The task: find among 12 silver-doped crystals one whose change in volume per atom is 0.879 %, within 0.100 %. I worked through the candidates one at a time with PBEsol in VASP 6.6.1.

Before choosing, it helps to look at the distance to the site's neighbours of the candidates, which earlier calculations have already supplied. The table below gathers them.

| candidate | crystal structure | defect | mean distance to neighbours (Å) |
|---|---|---|---|
| Zr2Ir | I4/mcm | Ag-doped, cell of 24 atoms | 2.8393 |
| Cu2HgSnS4 | I-42m | Ag-doped, cell of 32 atoms | 2.4790 |
| BaCu2As2 | I4/mmm | Ag-doped, cell of 25 atoms | 2.6136 |
| LiPd | CsCl type | Ag-doped, cell of 32 atoms | 2.5963 |
| Li2InNi | F-43m | Ag-doped, cell of 32 atoms | 2.6530 |
| MgSiN2 | Pna2_1 | Ag-doped, cell of 32 atoms | 2.2340 |
| MnO | R-3m | Ag-doped, −3.6% biaxial strain in the (0001) plane, cell of 28 atoms | 2.4179 |
| TiFe | CsCl type | Ag-doped, cell of 32 atoms | 2.6224 |
| Mg3Bi2 | P-3m1 | Ag-doped, cell of 30 atoms | 3.1176 |
| YZnGaO4 | R3m | Ag-doped, cell of 28 atoms | 2.1997 |
| CuS | P4_2/mmc | Ag-doped, cell of 32 atoms | 2.4556 |
| MgTe | I4/mmm | Ag-doped, +1.5% biaxial strain in the (001) plane, cell of 32 atoms | 2.9803 |

To pick the next candidate, I leaned on a pattern seen in earlier results for silver-doped crystals: where the distance to the site's neighbours is larger, the change in volume per atom is mostly smaller.

I started with Ag-doped CuS, which gives 1.389 %.

That is too high, so next comes a crystal with a larger distance to the site's neighbours: Ag-doped LiPd, with 2.5963 Å. It gives 0.824 %.

That value is what I was looking for, so the search ends with this crystal.